Among 9 crystals that contain titanium, we look for one whose effective hole mass comes to 3.123 mₑ, with a tolerance of 0.100 mₑ. We compute the effective hole mass candidate by candidate, using r2SCAN in the unnamed plane-wave code.

The following table shows the band gap of the candidates, which earlier calculations provide.

```
candidate,structure,band gap (eV)
Ba2Ti3PbO9,P-3m1,2.2
TiSi2SnO8,P3m1,4.1
ZrTiS4,Pmmn,0.8
TiZnN2,P3m1,1.3
CaTi2PbO6,P4mm,2.4
TiSi4GeN8,Pm,2.4
TiSiSn2O8,P3m1,3.8
Ti2MnNiO6,R3,1.3
TiO2,I4_1/amd,2.5
```

The choice follows a trend from earlier results. In crystals that contain titanium, the effective hole mass is mostly larger when the band gap is larger. We start with TiZnN2, whose effective hole mass comes out at 0.425 mₑ. With the result below the target, we turn to a larger band gap. The candidate TiSiSn2O8 has a band gap of 3.8 eV and gives 3.095 mₑ. The result falls within the tolerance, so this is the crystal the search is after.